Our target is a volume per atom of 22.2 Å³, within 0.7 Å³, among 12 crystals that contain cadmium. Candidates are calculated one at a time with PBE in VASP 6.6.1.

The mean atomic mass of each candidate is already available, as the following table shows.

```
candidate	mean atomic mass (u)
Tb3VCd5 (R-3)	121.09
CdSnO2 (P4/mmm)	65.78
Al2CdS4 (spinel)	42.09
Al6Cd4SO12 (I-43m)	36.33
Ca8ZnCdO10 (R-3m)	32.92
CdAu (NiAs type)	154.69
Cd3CS (Pmmm)	76.26
In2CdTe2Se2 (Ama2)	107.88
CaCdSn2O6 (R3)	48.59
CdS (wurtzite)	72.23
MgZnCd2Se4 (Pc)	78.80
ZnCd2Te2Se (Imm2)	104.06
```

Earlier work on crystals that contain cadmium shows that their mean atomic mass and volume per atom mostly rise together: a higher mean atomic mass tends to mean a larger volume per atom. This informs our choice.

1. The search starts with MgZnCd2Se4, which gives 27.5 Å³.
2. Being above the target, this calls for a candidate with a lower mean atomic mass. CaCdSn2O6, at 48.59 u, gives 13.8 Å³.
3. A straight line through the last two results puts the target at a mean atomic mass of about 67.11 u. Of the candidates left, CdSnO2 comes nearest, with 65.78 u, and it gives 15.2 Å³.
4. The value lies below the target, so we move to Cd3CS, whose higher mean atomic mass of 76.26 u should help. It gives 21.0 Å³.

In short, the search comes up empty. Judging by the results so far and the rule we followed, the wanted crystal should have a mean atomic mass between 76.26 u and 78.80 u, but the candidates not yet computed all lie outside this range. The closest value we obtained was 21.0 Å³, for Cd3CS.